## Biaxial strain in the (001) plane needed for the target density of PaYO4 (I4_1/amd)

We look for the biaxial strain in the (001) plane at which PaYO4 (I4_1/amd) has a density of 7.846 g/cm³, within 0.040 g/cm³. All runs use r2SCAN+D3(BJ) in the unnamed code. Runs are possible only at 0, +1.5, +3 and +4.5 %.

The first run, at 0 %, gives 8.321 g/cm³. The value so far is too high. Since stretching a crystal usually lowers its density, the next run used +1.5 %, which gave 8.139 g/cm³.

A linear estimate from the last two runs puts the target near +3.9 %. We run at +4.5 %, the closest available setting, and get 7.784 g/cm³. The results at +1.5 % and +4.5 % bracket the target. A run at +3 %, between the two, gives 7.960 g/cm³. No setting meets the target. +3 % and +4.5 % are neighbours and bracket 7.846 g/cm³, yet both miss the tolerance. Closest: +4.5 %, at 7.784 g/cm³. Linear interpolation places the target near +4.0 %.